Calculations with GLLB-SC in GPAW are performed on one candidate at a time to find which of 8 crystals of space group Amm2 has an effective electron mass of 0.845 mₑ, within 0.020 mₑ. The geometries used here had been obtained beforehand by relaxation with PBE.

Earlier calculations provide the band gap for each candidate, as summarized below.

| candidate | band gap (eV) |
|---|---|
| BaTiO3 | 4.39 |
| Ag5PS4Cl2 | 2.57 |
| Cd2SeSO8 | 4.36 |
| Al4AsP3 | 2.42 |
| AlGa3As3P | 1.36 |
| SrTiO3 | 4.03 |
| SrZrO3 | 6.50 |
| SrHfO3 | 6.80 |

For crystals of space group Amm2, it is known from earlier results that the effective electron mass is mostly larger where the band gap is larger. This relation served as a guide in the search. The first candidate is BaTiO3, for which an effective electron mass of 1.012 mₑ is obtained. The result lies above the target. Accordingly, SrTiO3, whose band gap of 4.03 eV is smaller, is calculated next and gives 0.837 mₑ. The target of 0.845 mₑ is reached within the tolerance, and the search was completed after two runs with this crystal.